We searched among 11 crystals of space group I-4m2 for one with a minimum optical phonon frequency of 83.6 cm⁻¹, within 3.0 cm⁻¹, calculating the minimum optical phonon frequency with MACE-MPA-0 in MACE for one candidate at a time. The following table gives, for each candidate, the bulk modulus known from earlier calculations.

```
candidate,bulk modulus (GPa)
Mg3Se2S,50.99
TiTaO4,124.04
TaNbAl2O8,226.64
CuAg2Sn,73.27
Zn4CdS5,66.38
FeCoB2,241.60
Mg2HgTe2Se,36.39
ThGaSi,107.35
NbMnN,119.53
In3AsP2,63.88
AlGa4As4P,72.36
```

Earlier results for crystals of space group I-4m2 link a higher bulk modulus to a higher minimum optical phonon frequency in most cases, and this tendency served as a guide in choosing among them.

The search started with AlGa4As4P, whose minimum optical phonon frequency comes out as 61.4 cm⁻¹. This is below the target, so we turned to a crystal with a higher bulk modulus, namely ThGaSi (107.35 GPa), which gives 82.5 cm⁻¹. This result, 82.5 cm⁻¹ for ThGaSi, meets the target of 83.6 cm⁻¹ after two runs.